# Finding the pressure that gives Ge2PbC (P3m1) a chosen volume per atom

The aim is a volume per atom of 18.0 Å³ for Ge2PbC (P3m1), within 0.1 Å³, and the setting to vary is the pressure. Each run is an r2SCAN+rVV10 calculation in VASP 6.6.1. For this question I work with the settings 0, 2, 4 and 6 GPa only, because those are the ones at which a run can be done.

I begin at 4 GPa, which gives 18.3 Å³. Since the value is too high and pressure lowers the volume per atom, I shift to 6 GPa. The result there is 18.0 Å³. The result lies within the tolerance of the target, so I am done after two runs.